# Adjusting biaxial strain in the (010) plane to reach a target mean nearest-neighbour distance in NiAuSn6Bi2 (C2)

The question is at which biaxial strain in the (010) plane the mean nearest-neighbour distance of NiAuSn6Bi2 (C2) reaches 2.7781 Å, within 0.0009 Å. Calculations with PET-OMat-S in UPET are used to answer it. Calculations could be carried out only at the following settings: -2.25, -1.5, -0.75 and 0 %.

A first calculation was made at 0 %. It gave 2.7803 Å. Given that stretching a crystal usually moves its atoms apart, a value that is too high indicates on which side the next setting should lie. Accordingly, −0.75 % was chosen and gave 2.7756 Å. No available setting gives a result within the tolerance. The two settings on either side of the target of 2.7781 Å are −0.75 % and 0 %, and the closer of them is 0 %, which gave 2.7803 Å. Linear interpolation between their results indicates a setting of about −0.35 %.